Question: which of these 10 crystals that contain selenium reaches an effective electron mass of 0.32 mₑ, within 0.02 mₑ? We answer it with PW91 in SIESTA 5.4.2, one candidate per run. The structures used here come from an earlier relaxation with PBE, which is another method. Here is the band gap for each candidate, taken from earlier calculations.

```json
[
  {"candidate": "Pb2SeS", "structure": "R3m", "band gap (eV)": 0.8},
  {"candidate": "SrLi4Se2Br2", "structure": "P4/mmm", "band gap (eV)": 2.7},
  {"candidate": "RbLuTeSe", "structure": "Pmm2", "band gap (eV)": 1.7},
  {"candidate": "MgZn2SeS2", "structure": "P3m1", "band gap (eV)": 1.8},
  {"candidate": "Ba4Zn3CdSe4O4", "structure": "Pm", "band gap (eV)": 0.6},
  {"candidate": "BaCdSeO", "structure": "Pm", "band gap (eV)": 0.5},
  {"candidate": "KLuTeSe", "structure": "Pmm2", "band gap (eV)": 1.8},
  {"candidate": "Ge2SnTe2Se", "structure": "Cm", "band gap (eV)": 0.3},
  {"candidate": "Ba4ZnCd3Se4O4", "structure": "Pm", "band gap (eV)": 0.6},
  {"candidate": "Ba2ZnCdSe2O2", "structure": "Pm", "band gap (eV)": 0.5}
]
```

Which candidate comes next? For crystals that contain selenium, earlier results help. A larger band gap there mostly means a larger effective electron mass.

We start with KLuTeSe. Its effective electron mass comes out as 0.41 mₑ.

Too high. We move to a smaller band gap and choose RbLuTeSe, whose band gap is 1.7 eV. The result is 0.39 mₑ.

The value is above the target. So the next crystal should have a smaller band gap. Ba4Zn3CdSe4O4 has 0.6 eV, and it gives 0.32 mₑ.

This matches the target of 0.32 mₑ. The search ends here.